## Lattice parameter a screening across crystals with the Heusler structure

Target: lattice parameter a equal to 5.980 Å within 0.020 Å, among 9 crystals with the Heusler structure. Method r2SCAN, code unnamed, one candidate per run.

Known beforehand for each candidate is its mean atomic mass:

\begin{tabular}{lr}
\hline
candidate & mean atomic mass (u) \\
\hline
TaRu2Sn & 125.4 \\
TaCuRu2 & 111.7 \\
Al2NiPt & 76.9 \\
Ti2TaW & 115.1 \\
AlRu2Mo & 81.3 \\
SmLuIn2 & 138.7 \\
Li2TiAl & 22.2 \\
ZrAlNi2 & 58.9 \\
ZrTiNi2 & 64.1 \\
\hline
\end{tabular}

Previous results for crystals with the Heusler structure say that a higher mean atomic mass mostly means a larger lattice parameter a, at least within this group. The search relies on that.

Starting with TaCuRu2, the lattice parameter a comes out as 6.096 Å.

That is above target. Next is AlRu2Mo, with a lower mean atomic mass of 81.3 u. Result: 6.080 Å.

Since the value is too high, a lower mean atomic mass is needed. Al2NiPt, with 76.9 u, gives 5.949 Å.

Nothing found. Going by the data collected and the rule the search follows, the window for mean atomic mass is 76.9 u to 81.3 u, and no remaining candidate sits inside it. The nearest value came from Al2NiPt: 5.949 Å.